## Search over share of Be replaced by Mg for a chosen mean nearest-neighbour distance of BeO (wurtzite)

The question was at which share of Be replaced by Mg the mean nearest-neighbour distance of BeO (wurtzite) would be 1.99 Å, with a tolerance of 0.02 Å. It was answered by runs with PBE in Quantum ESPRESSO 7.5. Only the settings 0, 25, 50, 75 and 100 % were open to calculation.

The run at 75 % came first and gave 1.82 Å.

The result was too low, and by itself it could not show the direction to take. A run at 100 % followed and gave 1.99 Å.

The target of 1.99 Å was thereby met within the tolerance, and the search ended after two runs.